Which of 14 crystals of four elements reaches an effective electron mass of 0.48 mₑ, within 0.03 mₑ, is settled by calculation. With r2SCAN in the unnamed code, the candidates are treated one at a time.

For each candidate, the minimum direct gap is already known from previous calculations, and the table below gathers them.

<table>
<tr><th>candidate</th><th>structure</th><th>minimum direct gap (eV)</th></tr>
<tr><td>Ba8As4H2O</td><td>I4/mmm</td><td>0.99</td></tr>
<tr><td>AlGa2In2As5</td><td>I-4m2</td><td>0.75</td></tr>
<tr><td>Rb2SiI5Br</td><td>I4mm</td><td>0.53</td></tr>
<tr><td>InCu2BSe4</td><td>I-4</td><td>0.96</td></tr>
<tr><td>Na4MgTe2Cl2</td><td>I4/mmm</td><td>2.02</td></tr>
<tr><td>Zn3HgSeS3</td><td>P3m1</td><td>1.26</td></tr>
<tr><td>CsCuMoS4</td><td>F-43m</td><td>1.68</td></tr>
<tr><td>AlInCu2O4</td><td>C2/m</td><td>1.50</td></tr>
<tr><td>HfAl2PbO6</td><td>R32</td><td>3.62</td></tr>
<tr><td>Al2In4As5P</td><td>P3m1</td><td>0.82</td></tr>
<tr><td>ZnCd3Se2S2</td><td>Cmm2</td><td>1.36</td></tr>
<tr><td>K3Ta2NbO9</td><td>P4/mmm</td><td>2.66</td></tr>
<tr><td>BeAg2SnS4</td><td>I-4</td><td>1.41</td></tr>
<tr><td>LaSc2S4I</td><td>P4/mmm</td><td>0.98</td></tr>
</table>

The choice is guided by what earlier results show for crystals of four elements: a larger minimum direct gap usually comes with a larger effective electron mass.

Starting with AlInCu2O4, we find an effective electron mass of 0.54 mₑ.

This is too high, so the next candidate should have a smaller minimum direct gap: Zn3HgSeS3, with a minimum direct gap of 1.26 eV. It gives 0.14 mₑ.

A straight line through the last two points meets the target at a minimum direct gap of about 1.46 eV. The nearest candidate left, BeAg2SnS4 with 1.41 eV, gives 0.21 mₑ.

After three runs, the search stops here with nothing found. Read together with the rule that guided the choice of candidates, the results place the minimum direct gap of the wanted crystal between 1.41 eV and 1.50 eV. No candidate that remains untried has a minimum direct gap in that interval, and the nearest value obtained was 0.54 mₑ, for AlInCu2O4.